Pt2SiGe (Pmn2_1): finding the biaxial strain in the (010) plane that gives the wanted mean nearest-neighbour distance

This page records a search for the biaxial strain in the (010) plane that brings the mean nearest-neighbour distance of Pt2SiGe (Pmn2_1) to 2.458 Å (tolerance 0.001 Å), using PBEsol in the unnamed plane-wave code. Runs are possible at -1, 0, +1 and +2 % and at no other settings.

The first run, at +2 %, gives 2.450 Å. The next run uses 0 % and gives 2.458 Å. I chose it because the first run, made at the extreme setting, gave a result that was too low, so only settings on one side were left. This meets the target of 2.458 Å within the tolerance, and I stopped after two runs.